## A step-by-step screen of crystals of four elements for a wanted band gap

This search asks which of 16 crystals of four elements reaches a band gap of 3.42 eV, with a tolerance of 0.10 eV. The calculations use PW91 in ABINIT 10.8.3 and treat the candidates one by one. Before these calculations, the crystal structures had already been relaxed with a different method, PBEsol. For each candidate the mean atomic mass is known in advance, as the following table shows.

```
candidate   structure  mean atomic mass (u)
Cs2CdPbF6       Fm-3m                  69.9
ZnPb2SeS2        P3m1                 103.8
ZrHfTiN3         P3m1                  59.9
Ba2ZrTiO6        Pmm2                  51.0
Na3CaLuSe4      P-43m                  66.7
ZrHfPb2O6        I4mm                  78.0
Mg2ZnCdTe4       P3m1                  92.1
ZrHfSi2Ge2       F222                  78.5
YScInN3          P3m1                  48.5
Ba2ZrTiO6       Fm-3m                  51.0
YSc2In3N6        P3m1                  50.6
Ta2NbSiC2        I4mm                  84.5
Li2BeSiO4          Pc                  14.4
AlIn3As2P2         Cm                  72.9
Na2CaZrO4          P1                  30.2
Na3AuH4O4          Cm                  27.8
```

We can let earlier results guide the search. Among crystals of four elements, those with a higher mean atomic mass have mostly shown a smaller band gap.

To get started, we calculate YScInN3 and obtain 1.19 eV.

The result is too low. Following our rule, we turn to Li2BeSiO4, which has a lower mean atomic mass of 14.4 u, and obtain 6.11 eV.

A linear estimate from the last two results gives a mean atomic mass of about 33.0 u. The closest remaining candidate is Na2CaZrO4, at 30.2 u. The result is 3.46 eV.

Since this result falls within the tolerance, we have found the crystal that matches 3.42 eV, after three runs.